Finding the share of Sb replaced by As that gives Al2InB3Sb6 (Cm) a chosen maximum zone-centre vibration frequency

For Al2InB3Sb6 (Cm), the question is which share of Sb replaced by As gives a maximum zone-centre vibration frequency of 533.36 cm⁻¹ within 4.00 cm⁻¹. It is answered with PET-OMat-S calculations, run in UPET 0.3.1. The choice is limited to 16.7, 50, 83.3 and 100 %, since these are the only settings at which runs can be made.

A first run is made at 100 %. It gives 612.44 cm⁻¹. The search began at the edge of the available settings, where the result came out too high. This leaves one direction open, and the run with 50 % gives 545.03 cm⁻¹. The last step went the right way but not far enough, so the next run is at 16.7 %, further on. It gives 535.56 cm⁻¹. The target, 533.36 cm⁻¹, is reached within the tolerance, so the search ends.